## Adjusting biaxial strain in the (100) plane to reach a target in-plane stress in MgGeP2 (I-42d)

The question is: what biaxial strain in the (100) plane brings the in-plane stress of MgGeP2 (I-42d) to −1.3 GPa, to within 0.2 GPa? The calculations use HISS+SOC in the unnamed code. The available settings are -2, -1, +1 and +2 %. Values between them cannot be run.

The first setting tried is −2 %, which gives −2.4 GPa. The next run uses −1 % and gives −1.2 GPa. This choice follows from two facts: the value so far is too low, and more stretching needs more tensile stress. The value is close enough to the target of −1.3 GPa, so no further run is needed. If we interpolate between the runs, the setting for exactly −1.3 GPa is about −1.08 %.